### Finding the pressure that gives RbZr2InO6 (I-42m) a desired density

We want to find the pressure at which RbZr2InO6 (I-42m) has a density of 6.00 g/cm³, to within 0.01 g/cm³, using MACE-MPA-0+D3(BJ) calculations in MACE. Calculations are available only at the following settings: 0, 2, 4 and 6 GPa.

The first run, at 0 GPa, gives 5.78 g/cm³.
With the result too low, we can rely on a simple physical fact: pressure raises the density. The setting that this suggests next is 2 GPa, and it gives 5.86 g/cm³.
A straight line through the last two runs reaches the target at about 5.5 GPa. The nearest available setting is 6 GPa, which gives 6.00 g/cm³.
With that, the target is met within the tolerance, and the search ends.